Selection of a crystal with a given formation energy from crystals that contain scandium

Which of 12 crystals that contain scandium has a formation energy of −1.1091 eV/atom, within 0.1000 eV/atom? The formation energy is calculated with r2SCAN in VASP, one candidate at a time. The mean nearest-neighbour distance of each candidate is known from earlier calculations and is listed in the following table.

| candidate | mean nearest-neighbour distance (Å) |
|---|---|
| ScAl2InSe6 (Cm) | 2.50 |
| Sc4S3O3 (P2/m) | 2.25 |
| Sc5Ga3 (P6_3/mcm) | 2.83 |
| LiScAg2Cl6 (Fm-3m) | 2.62 |
| Sc4ZnCdO8 (F-43m) | 2.09 |
| Ba2ScSnO6 (Fm-3m) | 2.24 |
| ScInCu2O4 (P2/m) | 1.91 |
| MgScGaO4 (R3m) | 1.97 |
| ScZn2Ge2 (I4/mmm) | 2.61 |
| YSc2AlN4 (Pmmm) | 2.18 |
| ScHfVW2Mo (Cm) | 2.79 |
| ScGa2In3N6 (C2) | 2.19 |

Earlier results for crystals that contain scandium show that a larger mean nearest-neighbour distance mostly goes with a higher formation energy. This is used to guide the choice of candidates.

The first candidate is ScHfVW2Mo, and its formation energy comes out as −0.0315 eV/atom.

Too high a value calls for a smaller mean nearest-neighbour distance, and ScAl2InSe6, with 2.50 Å, is calculated next, yielding −1.0944 eV/atom.

The target, −1.1091 eV/atom, is met by this crystal, which is therefore the one sought.